### Tuning the maximum zone-centre phonon frequency without LO shift of MgZnO2 (P-3m1) by strain along [11-20] under uniaxial stress

For MgZnO2 (P-3m1), the strain along [11-20] under uniaxial stress is sought at which the maximum zone-centre phonon frequency without LO shift equals 725.81 cm⁻¹ within a tolerance of 1.00 cm⁻¹. The maximum zone-centre phonon frequency without LO shift is calculated with rigid-ion Morse using LAMMPS 22 Jul 2025. Calculations are available only at -2.4, -1.2, 0, +1.2 and +2.4 %.

At 0 %, the starting point, the calculation gives 719.97 cm⁻¹. The value is lower than the target. To establish which way to proceed, a second calculation is performed at +1.2 %, which yields 715.01 cm⁻¹. A straight line through the last two runs reaches the target at about -1.4 %. The nearest available setting lies at -1.2 %, where the result is 725.40 cm⁻¹. The value is thus close enough to the target of 725.81 cm⁻¹, and the search concludes.